Here we search among 11 crystals that contain sulfur for a crystal with a formation energy of -1.16 eV/atom, give or take 0.03 eV/atom. Each candidate is calculated separately with r2SCAN in VASP. To guide the search, we use the mean atomic mass, which is already known for every candidate and is listed in the following table.

| candidate | structure | mean atomic mass (u) |
|---|---|---|
| Cd5SeS4 | Imm2 | 77 |
| Ca3SiS | Imma | 36 |
| ZrS2 | Pca2_1 | 52 |
| KBiS2 | R-3m | 78 |
| Sn4TeS3 | Pm-3m | 87 |
| MgZnCd4S6 | P3m1 | 61 |
| MgCd2S3 | Imm2 | 58 |
| BeAg2SnS4 | I-42m | 59 |
| Si2Sn2Se7S | P1 | 73 |
| Cd2SeS | P3m1 | 84 |
| Li2ZnGeSe2S2 | Fmm2 | 47 |

We can let earlier results guide the search. Among crystals that contain sulfur, those with a higher mean atomic mass have mostly also shown a higher formation energy. For Sn4TeS3, the first candidate, the result is -0.28 eV/atom. Since the result is too high, the next candidate should have a lower mean atomic mass. Li2ZnGeSe2S2, at 47 u, gives -0.96 eV/atom. The result is too high. Following our rule, we turn to Ca3SiS, which has a lower mean atomic mass of 36 u, and obtain -1.14 eV/atom. That is close enough to -1.16 eV/atom, which makes this crystal the one we wanted. We needed three runs to find it.